# Finding the pressure at which In4NiCu7 (P-3m1) reaches a given density

The task is to determine the pressure that brings the density of In4NiCu7 (P-3m1) to 10.27 g/cm³, allowing a deviation of 0.05 g/cm³. Each run is a PBEsol calculation in VASP. Consider only 0, 4, 8, 12 and 16 GPa, since runs at any other setting are not possible here.

At 0 GPa, the calculation yields 9.28 g/cm³. The value so far is too low. Since pressure raises the density, the next setting is 8 GPa. It gives 9.81 g/cm³. A linear estimate based on the last two runs gives about 14.9 GPa. At 16 GPa, the nearest available setting, the result is 10.25 g/cm³. The result is within the tolerance of the target value, so no further run is needed. The search took three runs.